At which biaxial strain in the (001) plane does the mean nearest-neighbour distance of ZnGa2CdCu2S6 (P1) come to 2.2678 Å, within 0.0020 Å? This is determined below with r2SCAN+D3(BJ) in the unnamed plane-wave code. The settings considered here are restricted to -2.4, -1.2, 0, +1.2 and +2.4 %.

The first run, at 0 %, yields 2.2902 Å.

It is known that stretching a crystal usually moves its atoms apart. With the current value too high, the calculation was therefore repeated at -2.4 %, which yielded 2.2681 Å.

This lies within the tolerance, and the search was concluded after two runs.